### Reaching a set density in SrZrN2 (R-3m) by adjusting the biaxial strain in the (0001) plane

This section searches for the biaxial strain in the (0001) plane at which SrZrN2 (R-3m) has a density of 6.34 g/cm³, within 0.01 g/cm³. The runs use LDA in GPAW. The data set covers -2.4, -1.6, -0.8 and 0 % and no intermediate settings.

The search opens with a run at 0 %, which gives 6.19 g/cm³. It is known that stretching a crystal usually lowers its density. With the current value too low, the next setting is -1.6 %, and it gives 6.34 g/cm³. Since this lies within the tolerance of the target, no further runs are needed.